Searching crystals that contain manganese for a chosen formation energy

Which of 15 crystals that contain manganese has a formation energy of −0.53 eV/atom, within 0.10 eV/atom? We answer this by calculating the formation energy with PBEsol in GPAW, one candidate after the other. The following table gives the known mean atomic mass of each candidate.

```
candidate           mean atomic mass (u)
MgMnTe2 (Cm)                          84
Mn3Al5CdCu3 (P4mm)                    50
Cs2MnF6 (Fm-3m)                       48
MnCo3 (P4/mmm)                        58
Mn3Zn4Re (P4/mmm)                     77
VMnB2O6 (R-3)                         22
RbKMnF4 (I4mm)                        36
Ta2MnO6 (P4_2/mnm)                    57
Na3MnPCO7 (P2_1/m)                    21
SrMgMn2O5 (Pmmm)                      34
LaMn4Zn8 (I4/mmm)                     68
HfMn6Ga6 (P6/mmm)                     71
Mn3FeSi4 (R3)                         42
MnMoAsP (P3m1)                        64
Mn3NiF8 (P2/m)                        31
```

In earlier results for crystals that contain manganese, the formation energy has mostly been higher where the mean atomic mass is higher, so the mean atomic mass serves as a guide for picking candidates.

For the first candidate, Mn3Al5CdCu3, the calculation gives −0.17 eV/atom. Too high, so we choose a lower mean atomic mass. The next candidate is Mn3FeSi4 (42 u), which gives −0.56 eV/atom. This crystal therefore meets the target of −0.53 eV/atom, and the search is complete after two runs.